Which of 12 crystals of space group Pmm2 that contain antimony has an estimated Vickers hardness of 3.85 GPa, within 0.10 GPa? Candidates are calculated one by one, using PET-MAD-S 1.6 in UPET 0.3.1. Values of bulk modulus from earlier calculations are available for all candidates and are given here.

```
candidate,bulk modulus (GPa)
Al5GaSb5As,53
AlGa3Sb3P,56
GaIn3Sb3P,48
B4SbAsP2,142
In4SbAsP2,56
Al3InSbP3,67
Ga4SbAsP2,65
Al4SbAsP2,67
AlGa3SbAs3,61
Al4SbAs3,62
Al5InSb6,49
GaIn5SbP5,62
```

Among crystals of space group Pmm2 that contain antimony, a higher bulk modulus has generally gone with a higher estimated Vickers hardness in earlier results, and the search is steered accordingly. B4SbAsP2 was calculated first and gives 18.62 GPa. Since the value is too high, the search moves to a lower bulk modulus and takes Al5GaSb5As (53 GPa), which yields 4.40 GPa. The straight line through the two latest results meets the target at a bulk modulus of about 50 GPa. Among the remaining crystals Al5InSb6, with 49 GPa, is closest, and its result is 3.78 GPa. This crystal fits the target, and the search stops here.